### Dependence of the band gap of Zn6Hg2SeS7 (P3m1) on biaxial strain in the (11-20) plane

For Zn6Hg2SeS7 (P3m1), the biaxial strain in the (11-20) plane yielding a band gap of 0.800 eV to within 0.004 eV is sought. PBE calculations with GPAW are used for this purpose. The accessible settings were limited to -2, -1, 0, +1 and +2 %, and no intermediate values were considered.

An initial run at 0 % yields 0.787 eV. A value below the target is obtained, so a second point is required to establish the trend. At -2 %, 0.824 eV results. The target is estimated at roughly -0.7 % by a straight line through the last two points. The calculation is performed at the nearest available setting, -1 %, giving 0.807 eV. No setting meets the tolerance. The neighbouring settings -1 % and 0 % give results either side of the target of 0.800 eV, but neither lies close enough. The nearer is -1 %, with 0.807 eV, and a straight line between the two results reaches 0.800 eV at about -0.7 %.